Question: which of 14 crystals that contain nickel reaches a density of 8.985 g/cm³, to within 0.090 g/cm³? Candidates are run one after another with MEAM in LAMMPS. The candidates and their known values of mean atomic mass are listed below.

```
candidate           mean atomic mass (u)
Co7Ni2 (P-31m)                     58.88
Mn3Fe2Ni5 (P4/mmm)                 57.00
Al3Ni (R-3m)                       34.91
Co2Ni3 (Immm)                      58.79
MnFeNi6 (Pmm2)                     57.87
Fe7Ni2 (P-31m)                     56.48
Ni3Pd (C2/m)                       70.62
Co7Ni (Fm-3m)                      58.90
Ni2Pt (P2/m)                      104.16
CoNi (Pmmn)                        58.81
NiCu (Pmma)                        61.12
MnFeNi2 (C2/m)                     57.04
MnFeCoNi (P4mm)                    57.10
Ni3Pd2 (C2/m)                      77.78
```

Since earlier results for crystals that contain nickel show a higher mean atomic mass mostly going with a higher density, the search follows that pattern when choosing candidates. The search begins with MnFeNi6, at 8.499 g/cm³. Since that is too low, we pick NiCu, whose mean atomic mass is higher at 61.12 u. Its result is 8.926 g/cm³. That matches the target of 8.985 g/cm³, so the search ends here.